Tuning the lattice parameter a of Bi2SeO2 (I4/mmm) by share of Se replaced by Te

This memo reports a search for the share of Se replaced by Te at which Bi2SeO2 (I4/mmm) has a lattice parameter a of 3.9148 Å, to within 0.0010 Å. All runs use r2SCAN in the unnamed plane-wave code. Runs are available only at 0, 7.69, 12.5 and 20 %.

At 0 %, the starting point, the result is 3.8925 Å.

The first run used the setting at one end of the range, and its value came out too low. Only settings on one side remain, so 7.69 % is next. It gives 3.9018 Å.

On a linear estimate the target lies at about 18.4 %. Running at the nearest available setting, 20 %, yields 3.9145 Å.

The result meets the target (3.9148 Å) within tolerance. Search complete.

For reference, the runs are tabulated here in the sequence in which they were carried out.

| share replaced (%) | a (Å) |
|---|---|
| 0 | 3.8925 |
| 7.69 | 3.9018 |
| 20 | 3.9145 |